# Choosing the biaxial strain in its plane that gives ScSbTe2Se (single layer) a wanted film height

The task is to find the biaxial strain in its plane that gives ScSbTe2Se (single layer) a film height of 6.85 Å. The result may differ from the target by 0.02 Å. Each run uses SevenNet-0 in SevenNet. The available settings are limited to 0, +1, +2 and +4 %.

We begin with a run at 0 %. This gives 7.01 Å. With the starting setting at the edge of what is available and its result above the target, the search can only proceed in one direction. It moves to +2 %, where the calculation returns 6.84 Å. The result falls inside the tolerance. The search is complete. An interpolation between the runs puts exactly 6.85 Å at about +1.88 %.